Which of 12 crystals that contain oxygen has an effective hole mass of 1.743 mₑ? A deviation of up to 0.070 mₑ is accepted. The effective hole mass is computed with AM05 in Quantum ESPRESSO 7.5, for one crystal after another.

The table below gives the known band gap of each candidate. The values are taken from earlier calculations.

| candidate | band gap (eV) |
|---|---|
| Ta2O5 (Cmmm) | 2.128 |
| ScTaO4 (I-4m2) | 2.714 |
| Sc2HfGeO7 (Cm) | 4.415 |
| ScAlO3 (R3c) | 4.784 |
| YTlO3 (R32) | 1.116 |
| LuYO3 (P3m1) | 4.385 |
| Mg2GeO4 (spinel) | 3.184 |
| LaScO3 (P3m1) | 3.570 |
| MgO (rock salt) | 4.562 |
| InCuO2 (P6_3/mmc) | 0.370 |
| Y2ScAlO6 (P-6m2) | 3.172 |
| HfGeO4 (P-42_1m) | 2.502 |

In earlier results for crystals that contain oxygen, the band gap and the effective hole mass mostly move in opposite directions. Candidates with a larger band gap are therefore expected to have a smaller effective hole mass. This guides the choice. Candidate one is Y2ScAlO6. It yields 1.411 mₑ. The value is too low. HfGeO4 is calculated next, because its band gap of 2.502 eV is smaller. The result is 1.943 mₑ. The linear estimate through the last two points is a band gap of about 2.754 eV. No remaining candidate matches it exactly. ScTaO4 is nearest, at 2.714 eV, and gives 1.768 mₑ. This crystal meets the tolerance. The search among candidates is complete.